### Screening of crystals of three elements by minimum direct gap

This search looked among 12 crystals of three elements for one with a minimum direct gap of 2.73 eV, within 0.10 eV, calculating one candidate after another with HSE06@PBE in GPAW. Before these calculations, the structures had been relaxed with PBE. Known values of the mean atomic mass for the candidates were as follows:

| candidate | mean atomic mass (u) |
|---|---|
| Zr3HfO8 (P-42m) | 48.35 |
| Hf3SnO8 (Cmmm) | 65.18 |
| Mg4Te3Se (P3m1) | 69.87 |
| HfSn3O8 (Pmm2) | 55.22 |
| MgZn2O3 (Imm2) | 33.84 |
| CsAuI3 (I4/mmm) | 142.12 |
| Ga2CdS4 (I-4) | 54.30 |
| KClO4 (F-43m) | 23.09 |
| HfGeO3 (Amm2) | 59.82 |
| Si2N2O (Cmc2_1) | 20.04 |
| Li8PbO6 (R-3) | 23.91 |
| YAlO3 (C2/m) | 32.78 |

Previous results for crystals of three elements indicated that the minimum direct gap mostly fell as the mean atomic mass rose, those with a higher mean atomic mass having a smaller minimum direct gap. The search followed this. First, YAlO3 was calculated: 5.82 eV. Since the value exceeded the target, Mg4Te3Se, with its higher mean atomic mass of 69.87 u, was taken next, giving 2.70 eV. This one fell within the tolerance and was taken as the result of the search for 2.73 eV.